Among 10 crystals that contain indium, a crystal with a mean nearest-neighbour distance of 2.9910 Å, within 0.0300 Å, was sought. The mean nearest-neighbour distance was calculated for one candidate at a time with PBEsol in VASP 6.6.1.

Each candidate is listed below with its mean atomic mass, which was available before the search.

| candidate | structure | mean atomic mass (u) |
|---|---|---|
| In2B2As3P | Pmm2 | 63.4 |
| AlIn2N3 | I-4m2 | 49.8 |
| Y3InN4 | Cmmm | 54.7 |
| In2BN3 | Cmc2_1 | 47.1 |
| In4Sb2PN | Pmm2 | 93.5 |
| Rb2GaInSe4 | I-42m | 83.9 |
| Na5InS4 | P2_1/m | 35.8 |
| YScInN3 | I4mm | 48.5 |
| YInAu2 | Heusler | 149.4 |
| NaInSe2 | I4/mcm | 73.9 |

Earlier results for crystals that contain indium show that those with a higher mean atomic mass mostly have a larger mean nearest-neighbour distance. This trend guided the choice of candidates. Starting with In4Sb2PN, the mean nearest-neighbour distance comes out as 2.5297 Å. Since the value falls short of the target, YInAu2 was taken next because of its higher mean atomic mass of 149.4 u. The result is 2.9800 Å. The result matches the target of 2.9910 Å within the tolerance, so this is the crystal sought.